Formation energy of Sc2GeSe4 (I-4m2) as a function of share of Se replaced by S

At which share of Se replaced by S does the formation energy of Sc2GeSe4 (I-4m2) reach -1.26 eV/atom, within 0.01 eV/atom? PBE calculations in CP2K 2026.2 are used to find out. Only 0, 25, 50, 75 and 100 % can be used as settings for the runs.

The first run, at 100 %, gives -1.41 eV/atom. At the end of the range, the first run fell short of the target. That leaves the settings on one side only. With 75 %, the result is -1.35 eV/atom. The last step went the right way but not far enough. Going further, to 50 %, gives -1.30 eV/atom. A straight line through the two latest results crosses the target at roughly 30 %. With 25 % as the nearest available setting, the run gives -1.26 eV/atom. This meets the target: at 25 % the value is -1.26 eV/atom, after four runs.